Li2MnO3 (C2/m): setting the lattice parameter a by changing the pressure

At which pressure does the lattice parameter a of Li2MnO3 (C2/m) reach 4.768 Å, within 0.006 Å? Calculations with LDA in VASP answer this. Only the values 0, 3, 6, 9 and 12 GPa can be sampled in the calculations.

The first run, at 0 GPa, gives 4.833 Å.

The value so far is too high. We know that pressure usually shortens the lattice parameters. The next run therefore used 6 GPa. It gave 4.771 Å.

The value is within the tolerance. No further runs are needed. The search took two runs.